## Target lattice parameter c for Si3Sn5 (Cm): search over share of Sn replaced by C

The aim is to find the share of Sn replaced by C at which the lattice parameter c of Si3Sn5 (Cm) reaches 7.4983 Å, within 0.0200 Å. This is determined by calculations with r2SCAN in VASP 6.6.1. Calculations are available only at the following settings: 0, 5, 10 and 20 %.

Starting at 5 %, the calculation returns 7.4055 Å.

Too low so far. The direction cannot be inferred from a single run, so the next run is at 20 %, with a result of 7.0635 Å.

From a straight line through the two latest runs, the target lies at about 0.9 %. The nearest setting available is 0 %. It gives 7.5095 Å.

This meets the target within the tolerance. In total, three runs were needed.